### Ba2TiSnO6 (P4/mmm): strain along [110] under uniaxial stress required for a given volume per atom

We look for the strain along [110] under uniaxial stress at which Ba2TiSnO6 (P4/mmm) has a volume per atom of 13.66 Å³, within 0.02 Å³. The runs use rigid-ion Morse in LAMMPS 22 Jul 2025. The calculations are restricted to the settings 0, +1.5, +3 and +4.5 %.

The first run, at 0 %, gives 13.44 Å³. With the value too low, the next setting is chosen on the side indicated by physics: stretching a crystal usually gives it more volume. This gives +1.5 %, with the result 13.55 Å³.

Fitting a straight line to the last two runs gives roughly +3.0 %. The closest setting is +3 %, where the value is 13.66 Å³. The result lies within the tolerance, and the search stops here, after three runs.

The table below collects every run described so far, in the sequence in which they were performed.

```
strain (%)  volume per atom (Å³)
0                          13.44
1.5                        13.55
3                          13.66
```